**Solution sheet: strain along [110] under uniaxial stress and the mean nearest-neighbour distance of TiAl (P4/nmm)**

At which strain along [110] under uniaxial stress does the mean nearest-neighbour distance of TiAl (P4/nmm) reach 2.7283 Å, within 0.0010 Å? Calculations with PBEsol in GPAW answer this. Runs are possible only at 0, +1, +2 and +3 %.

Start at 0 %. The result is 2.7536 Å. The first value was too high, and it came from an end setting. Only one direction is open. The next run uses +2 % and gives 2.7369 Å.

A linear estimate from the last two runs gives about +3.0 %. The closest setting we can use is +3 %. The result is 2.7288 Å. The value lies within the tolerance, so we stop.